Goal for GeSnO4 (Cmmm): find the strain along [010] under uniaxial stress that gives a minimum direct gap of 2.170 eV, to within 0.020 eV. Runs are done in VASP 6.6.1 at the LAK level. All calculations start from structures relaxed with PBEsol. Calculations are limited to -3, -1.5, 0, +1.5 and +3 %.

The first setting tried is 0 %, which gives 1.996 eV. The value is below the target. To learn the direction, -3 % is tried next and gives 2.172 eV. That is within the tolerance of the target, so the search stops here.